# Search among crystals of four elements by effective electron mass

Sought is the one among 10 crystals of four elements whose effective electron mass equals 1.045 mₑ within 0.060 mₑ. Each candidate is calculated in turn with LDA using CP2K.

Known values of band gap, from earlier calculations, are collected in the table below for all candidates.

```
candidate             band gap (eV)
ZrSiN2O (Cm)                  2.717
Sc3SbTe3Se3 (Pm)              0.626
ZrSn2Pb3O9 (Amm2)             2.446
GaAgSeS (I2_12_12_1)          0.509
Sc2Al2GaN5 (R3m)              2.685
YScP2O8 (I-4m2)               4.395
Al6Sb3As2P (Pm)               0.646
ScAl2GaO6 (R3)                4.557
Zr2SiGeO8 (I-4)               4.080
ZrTiGe2O6 (I4mm)              1.410
```

In earlier results for crystals of four elements, those with a larger band gap were mostly the ones with a larger effective electron mass. This is used to pick the next candidate. Starting with YScP2O8, the calculation gives 2.749 mₑ. With the value above the target, ZrTiGe2O6 is tried next for its smaller band gap of 1.410 eV. The result is 0.424 mₑ. Next is ZrSn2Pb3O9, with a band gap of 2.446 eV, closest among the remaining candidates to the estimate of 2.207 eV from a straight line through the last two results. It gives 0.472 mₑ. For Zr2SiGeO8, chosen for its larger band gap of 4.080 eV after a result that was too low, the calculation gives 1.669 mₑ. The next candidate, ZrSiN2O, has a smaller band gap (2.717 eV), as the last result was too high. It gives 1.071 mₑ. That is close enough to 1.045 mₑ, so the search stops after five runs.